# The band gap of GaInP2 (P-4m2) as a function of biaxial strain in the (001) plane

For GaInP2 (P-4m2), we seek the biaxial strain in the (001) plane that brings the band gap to 1.760 eV, allowing a deviation of 0.020 eV. The values come from GPAW calculations with HSE06@PBE. The crystal structures had been relaxed beforehand with PBEsol. Calculations are available at -1.5, 0, +1.5 and +3 % and at no other settings.

At +3 %, the starting point, the result is 1.493 eV. The first run was placed at one end of the range of settings, and its result came out too low. Only settings on one side are left to try, so the search moves to +1.5 %, which gives 1.686 eV.

Still short of the target after a step in the correct direction, the search continues at -1.5 %, which gives 1.841 eV. The linear estimate from the last two runs is about +0.1 %, and the nearest available setting, 0 %, yields 1.768 eV. That is close enough to the target of 1.760 eV, so no further run is needed.